The question here is at which strain along [100] under uniaxial stress the transverse strain of Ba2HfTiO6 (P4/mmm) reaches 0.23 %, to within 0.02 %. We answer it with PET-MAD-S 1.6 calculations in UPET. The available settings are -1, -0.5, +0.5 and +1 %. Any answer therefore has to be one of these values.

To start, we try -0.5 %, which gives 0.11 %. The result so far is too low. Since a crystal that is stretched in one direction usually shrinks across it, the next setting should lie on the side that corrects this, so we ran -1 %, which gave 0.22 %. This result meets the target within the tolerance, so we stopped the search at this point.